**What biaxial strain in the (001) plane brings the minimum direct gap of Ca3SbAs (Pmm2) to a target value**

To find the biaxial strain in the (001) plane at which the minimum direct gap of Ca3SbAs (Pmm2) comes to 1.351 eV (within 0.008 eV), I ran LAK calculations in VASP 6.6.1. As for the grid, it covers -1, 0, +1 and +2 % and nothing in between, since no other settings could be run.

A first run at −1 % yields 1.248 eV. With the first run at the end of the range already too low, the search could only move one way. Running +1 % gave 1.356 eV. With that, the target is met within tolerance and no further runs are needed.